For BaLa3Sb3S (P-6m2), the pressure giving a band gap of 0.262 eV within 0.010 eV is located by calculations with PBEsol in SIESTA 5.4.2. The crystal structures had been relaxed beforehand with PBE. Calculations are available only at the following settings: 0, 1.5, 3 and 6 GPa.

Starting at 0 GPa, the calculation returns 0.388 eV. The first run used the extreme setting at one end of the available range, and its value was already too high. Only settings on one side of it could therefore bring the value down, and the next run used 1.5 GPa, which gave 0.324 eV.

A straight line through the last two runs reaches the target at about 3.0 GPa. The nearest available setting is 3 GPa, which gives 0.265 eV. This meets the target within the tolerance. In total, three runs were needed.